Finding the biaxial strain in the (001) plane at which Cu3Pd (Cu3Au type) reaches a wanted density

At which biaxial strain in the (001) plane does the density of Cu3Pd (Cu3Au type) reach 9.886 g/cm³, within 0.007 g/cm³? We answer this with optB86b-vdW calculations in VASP. Runs can be performed at -0.8, 0, +0.8 and +1.6 %, but not at any intermediate setting.

We start at 0 %, which gives 9.835 g/cm³. Because stretching a crystal usually lowers its density, a value that is too low points toward -0.8 %. That run gives 9.888 g/cm³.

This matches the target of 9.886 g/cm³ within the tolerance, so the search ends. By interpolation, the setting for exactly 9.886 g/cm³ is close to -0.770 %.